Matching a set maximum gap near the Fermi level within a group of point defects in crystals that contain germanium

The search looks among 10 point defects in crystals that contain germanium for one with a maximum gap near the Fermi level of 3.1 eV, within 0.1 eV. Each candidate is calculated in turn with PBEsol in Quantum ESPRESSO 7.5.

Earlier calculations provide the distance to the site's neighbours of all candidates. They are collected in the table below.

| candidate | crystal structure | defect | mean distance to neighbours (Å) |
|---|---|---|---|
| SiGeO4 | Pmmm | B-doped, cell of 36 atoms | 1.96 |
| PtGeO3 | Cc | 25% Ga | 2.01 |
| HfGe3O8 | Cmmm | 6.25% N | 1.97 |
| Si5Ge | C2/m | Sb-doped, cell of 36 atoms | 2.58 |
| Si5Ge3 | P-43m | Ga-doped, cell of 32 atoms | 2.41 |
| Ge3N4 | I-43d | C-doped, cell of 28 atoms | 1.90 |
| ZrGeO4 | I4_1/a | 25% Si | 1.67 |
| Si2GeN4 | I-42d | B-doped, cell of 28 atoms | 1.60 |
| CaGeN2 | I-42d | Sb-doped, cell of 32 atoms | 2.12 |
| Si4GeC5 | P3m1 | In-doped, cell of 40 atoms | 2.11 |

Earlier results for point defects in crystals that contain germanium suggest a rule. A larger distance to the site's neighbours mostly comes with a smaller maximum gap near the Fermi level. Candidates were chosen with this in mind.

The first calculation, for ZrGeO4 with 25% Si, gives 4.0 eV. The result is too high. The next crystal, B-doped SiGeO4, has a larger distance to the site's neighbours of 1.96 Å. It yields 3.1 eV. This is the crystal that was looked for. No further crystals were checked.